This search looks for the biaxial strain in the (110) plane at which the density of Cs2SnI6 (Fm-3m) equals 4.333 g/cm³, with a tolerance of 0.005 g/cm³. The calculations are done with MACE-MPA-0 in MACE. Only the settings -1, -0.5, 0, +0.5 and +1 % can be computed.

Run one is made at 0 % and gives 4.385 g/cm³.

It is established that stretching a crystal usually lowers its density. With the value so far too high, the search continues at +1 %. The result is 4.333 g/cm³. The target was 4.333 g/cm³. This result is within the tolerance, so no further run is needed.